The question is which of 9 crystals of space group R-3c has a band gap of 4.36 eV, to within 0.10 eV. We answer it with revTPSS calculations in VASP, one candidate at a time. All crystal structures are relaxed beforehand with PBE. We list the known mean atomic mass of all candidates below.

| candidate | mean atomic mass (u) |
|---|---|
| LaGaO3 | 51.33 |
| TlFeO3 | 61.64 |
| LuScO3 | 53.58 |
| LuYO3 | 62.37 |
| LaLuO3 | 72.38 |
| LiBiO3 | 52.78 |
| Rh2O3 | 50.76 |
| LiTaO3 | 47.18 |
| Fe2S3 | 41.57 |

Earlier results for crystals of space group R-3c show that those with a higher mean atomic mass mostly have a larger band gap, and this trend guides the choice among the candidates.

1. A first calculation for LiBiO3 gives 0.64 eV.
2. The value falls short of the target, and we choose LaLuO3, whose mean atomic mass is higher at 72.38 u. It gives 4.42 eV.

With this result, the search finds the crystal that matches the target of 4.36 eV.